### Shear strain between [11-20] and [0001] as a control on the Fermi velocity of TiTaC2 (R-3m)

The task was to find the shear strain between [11-20] and [0001] that brought the Fermi velocity of TiTaC2 (R-3m) to 6.72 ×10⁵ m/s, within 0.01 ×10⁵ m/s. Calculations were done with LDA in SIESTA. Structural relaxation had been done separately, with PBEsol. The search was limited to the settings for which runs were possible, namely 0, +1.8, +3.6 and +5.4 %.

The first run, at 0 %, gave 6.80 ×10⁵ m/s.

With the first run at one end of the range and its value too high, the remaining settings all lay on one side. We ran +3.6 % next and obtained 6.71 ×10⁵ m/s.

It was within the tolerance, so the search stopped there.

Between the runs, interpolation gave about +3.20 % for exactly 6.72 ×10⁵ m/s.